We searched for the strain along [0001] under uniaxial stress that brought the mean nearest-neighbour distance of NbC (WC type) to 2.2681 Å, to within 0.0010 Å, using BEEF-vdW calculations in VASP. Only a fixed set of settings was available for the simulations: -1.6, -0.8, 0, +0.8 and +1.6 %.

The search began at 0 %, which gave 2.2775 Å. With the current value too high, the search drew on a basic fact: stretching a crystal usually moves its atoms apart. Following it, the next run was made at −0.8 % and gave 2.2724 Å. A linear estimate from the last two runs put the target near −1.47 %, so the run was made at −1.6 %, the closest setting available. It gave 2.2676 Å. This matched 2.2681 Å closely enough, and the search was complete.